Find the thickness of a film with (111) faces at which Ir2P (antifluorite) has a mean nearest-neighbour distance of 2.4054 Å, within 0.0005 Å. The runs use PBE in VASP 6.6.1. Runs are possible only at 9.7, 12.9, 16.1 and 19.4 Å.

At 9.7 Å, the first run gives 2.3965 Å. The first run, at an end of the range, falls short, so the remaining candidates all lie on one side of it. The next, 16.1 Å, yields 2.4036 Å. Right direction, but not far enough. Going on to 19.4 Å gives 2.4056 Å. The result meets the target 2.4054 Å within the tolerance, so no further run is needed.